## Screening crystals that contain oxygen for a chosen band gap

Here 10 crystals that contain oxygen are screened for a band gap of 2.0 eV, with a tolerance of 0.1 eV, by calculating one candidate after the other with LDA in GPAW 26.7.0. Before these calculations, all structures had been relaxed with PBE. Each candidate comes with a known mean atomic mass, listed here.

```
candidate   structure  mean atomic mass (u)
LaScBi2O6          R3                    70
HfNbGe2O8       P-4m2                    45
NaH2ClO          Cmcm                    15
HfTi2GeO8        P2/m                    40
SnSiO4         I4_1md                    35
Ba2HfPbO6       Fm-3m                    76
MgSc6HfO12         C2                    33
ScAlO3           C2/m                    24
ZnSnO3            R32                    46
ZrTi3O8          P3m1                    30
```

Among crystals that contain oxygen, earlier results indicate that a higher mean atomic mass usually goes with a smaller band gap. That trend is used to guide the search. HfTi2GeO8 was calculated first and gives a band gap of 1.6 eV. The value falls short, so the next choice is SnSiO4, whose mean atomic mass of 35 u is lower. Its result is 2.0 eV. This crystal fits the requirement, so no further candidates need to be checked.